Target: a density of 4.527 g/cm³ within 0.080 g/cm³, among 11 crystals of space group P3m1 that contain sulfur. Each candidate is calculated in turn with PBE in the unnamed code. Already known mean atomic mass per candidate:

| candidate | mean atomic mass (u) |
|---|---|
| ZnCdTeS4 | 62 |
| Zn5CdS6 | 53 |
| Zn9BeCd2S12 | 50 |
| GaInSeS4 | 56 |
| Cd3HgS4 | 83 |
| Zn3Se2S | 64 |
| Cd4S3 | 78 |
| AlTlS3 | 66 |
| Cd2HgS3 | 87 |
| Bi3Te2S | 152 |
| CdHg3S4 | 105 |

The search is guided by earlier results for crystals of space group P3m1 that contain sulfur: where the mean atomic mass is higher, the density is mostly higher as well. The first candidate, Zn5CdS6, gives 4.144 g/cm³. Below the target, so a higher mean atomic mass is tried next. Zn3Se2S, at 64 u, gives 4.773 g/cm³. By a straight line through the last two results, the target lies near a mean atomic mass of 60 u. ZnCdTeS4, at 62 u, comes nearest and gives 4.505 g/cm³. Match found after three runs: this crystal meets 4.527 g/cm³ within tolerance.